At which share of Li replaced by Na does Li (bcc) have a maximum zone-centre vibration frequency of 130 cm⁻¹, within 10 cm⁻¹? This is determined with PBEsol calculations in Quantum ESPRESSO 7.5. Permitted settings for the runs are 0, 25, 75 and 100 %. Intermediate values are not available.

The first run, at 0 %, gives 332 cm⁻¹.

The first run already used a setting at the end of the range, and its value came out too high. That leaves only the settings on one side of it, so the next run uses 75 %. It gives 181 cm⁻¹.

The trend is correct but the target is not reached. At 100 %: 126 cm⁻¹.

The result lies within the tolerance, and no further runs are needed.

By interpolation, the setting for exactly 130 cm⁻¹ is about 98.2 %.